Among 14 crystals of three elements, which has a Young's modulus of 27.8 GPa? We accept a deviation of 6.0 GPa. The Young's modulus comes from SevenNet-l3i5+D3(BJ) calculations in SevenNet, one candidate at a time. Each candidate's volume per atom, taken from earlier calculations:

```
candidate          volume per atom (Å³)
Ti2Si3C5 (R3m)                     11.2
Al2Cd2Se5 (P-3m1)                  24.3
Mg7Se2S5 (I-4m2)                   23.3
Ba2Hf7Se16 (R-3)                   25.5
KAuO2 (P2_1/c)                     16.2
In6Te5S (Cm)                       30.0
Cs3MgCl5 (I4/mcm)                  34.7
CdHgS2 (P3m1)                      25.7
CdGeO3 (R-3c)                      10.6
GeCO4 (F-43m)                      15.2
ScAl5N6 (R3)                       10.9
ZnSn2O3 (Cmm2)                     17.2
Al2PO5 (P-1)                        9.9
Na3Ag2Cl5 (C2/m)                   21.5
```

For crystals of three elements, earlier results show that a larger volume per atom mostly goes with a lower Young's modulus. This guides the choice. Al2Cd2Se5 is tried first. Its Young's modulus is 45.0 GPa. The result exceeds the target, so a larger volume per atom is needed. CdHgS2 has 25.7 Å³ and gives 34.6 GPa. The value is too high. Next comes In6Te5S, whose volume per atom is larger, at 30.0 Å³. It gives 28.7 GPa. So this crystal is the one. The search took three runs.